The biaxial strain in its plane at which ZrSeS (single layer) has the wanted minimum direct gap

Which biaxial strain in its plane puts the minimum direct gap of ZrSeS (single layer) at 0.83 eV, within 0.01 eV? Calculations with GFN1-xTB in tblite settle it. Runs are only available at -1.5, 0, +1.5 and +3 %.

First run at 0 %, result 0.77 eV.

Too low, but one run can't show which way to move. A second run at +3 %: 0.83 eV.

That meets the target of 0.83 eV within the tolerance, so no further runs are needed.